We are looking for a crystal with an effective electron mass of 1.1 mₑ, give or take 0.1 mₑ, among 8 crystals of space group Amm2 that contain oxygen. Each candidate is calculated in turn with PBEsol, using CP2K. These runs used structures relaxed previously with r2SCAN.

The band gap of each candidate is known from earlier calculations:

```
candidate   band gap (eV)
ZrSiSn2O6           1.887
ZrSiPb2O6           2.119
PbZrO3              2.538
KYZr2O6             3.562
ZrSiGe2O6           2.511
BaSn2PbO6           0.941
ZrHf3O8             4.465
ZnCdSi4O10          2.646
```

The choice is steered by earlier results for crystals of space group Amm2 that contain oxygen, in which band gap and effective electron mass mostly rise together, a larger band gap going with a larger effective electron mass. We begin with BaSn2PbO6. Its effective electron mass is calculated as 0.2 mₑ. Since that is too low, KYZr2O6 is run next for its larger band gap (3.562 eV). It gives 1.1 mₑ. This crystal meets the target of 1.1 mₑ, so no further candidates need checking.